The task is to determine at which strain along [111] under uniaxial stress the volume per atom of Li3Sb (Fm-3m) comes to 17.283 Å³ within 0.020 Å³. Each run is an r2SCAN calculation in VASP. Only the settings -2.25, -1.5, -0.75 and 0 % are open to calculation, so the search proceeds over this list alone.

The first run, at 0 %, gives 17.410 Å³. At this stage the value is too high. It is known that stretching a crystal usually gives it more volume, and so the setting -1.5 % should bring the value closer to the target. The run gives 17.164 Å³. A linear estimate from the last two points puts the target at roughly -0.77 %, so the next run is at -0.75 %, the nearest setting we can use. It yields 17.285 Å³. This is within the tolerance of the target, so the search ends here.